Finding the thickness of a film with (001) faces that gives Al2O3 (C2/m) the wanted surface energy

Task: find the thickness of a film with (001) faces at which the surface energy of Al2O3 (C2/m) reaches 1.750 J/m², within 0.006 J/m². We answer this with PBE calculations in SIESTA. You can run the calculation at 5.5, 11, 16.5 and 22 Å, but at no other setting.

We start at 5.5 Å. The result is 1.257 J/m². The first setting was at the edge of the range. Its result is too low. The remaining settings all lie on one side of it. Next comes 16.5 Å, which gives 1.761 J/m². Between 5.5 Å and 16.5 Å the target must be crossed. So the next run is at 11 Å. This gives 1.747 J/m². We are close enough to 1.750 J/m² now, so we stop. In total we made three runs.